In-plane stress of MgZnSn2O6 (R3) as a function of biaxial strain in the (0001) plane

We look for the biaxial strain in the (0001) plane at which MgZnSn2O6 (R3) has an in-plane stress of -8.8 GPa. A deviation of up to 0.8 GPa is accepted. Each run is a rigid-ion Morse calculation with LAMMPS 22 Jul 2025. Runs can be done at -2.4, -1.2, +1.2 and +2.4 % and nowhere else. Any answer has to come from one of these settings.

The search begins at -1.2 %, with a result of -4.3 GPa. The last result is too high. The relevant physics is that more stretching needs more tensile stress. -2.4 % lies on the side this suggests. Its result is -8.9 GPa. This value is close enough to the target of -8.8 GPa. The search took two runs.